To find which of 8 crystals that contain tin reaches a minimum direct gap of 1.215 eV, to within 0.070 eV, the candidates go through r2SCAN calculations in VASP one at a time.

From earlier calculations, the volume per atom of each candidate is already known:

```
candidate,structure,volume per atom (Å³)
CdSnSe2,P-4m2,33.343
SrTi2SnO6,Fm-3m,12.017
Ti2GeSnO8,P3,22.747
ZnSnP2,P-4m2,22.550
HfSnO3,cubic perovskite,13.847
LaSn2BiO6,R-3,16.681
SnSiO4,Pmmm,10.080
ZnSnAs2,I-42d,25.292
```

Among crystals that contain tin, a larger volume per atom has mostly gone with a smaller minimum direct gap in earlier results, and the search uses this to pick candidates.

First up is ZnSnAs2, which gives 0.327 eV. The result is too low. Aiming higher, we pick a candidate with a smaller volume per atom, namely LaSn2BiO6 with 16.681 Å³, and obtain 1.689 eV. That is too high, so the next candidate should have a larger volume per atom: ZnSnP2, at 22.550 Å³. It gives 0.939 eV. After three runs, the search stops here. The pattern in the data, together with the rule behind the search, places the wanted volume per atom somewhere between 16.681 Å³ and 22.550 Å³. None of the remaining candidates lies in that interval, and the best result so far is 0.939 eV, for ZnSnP2.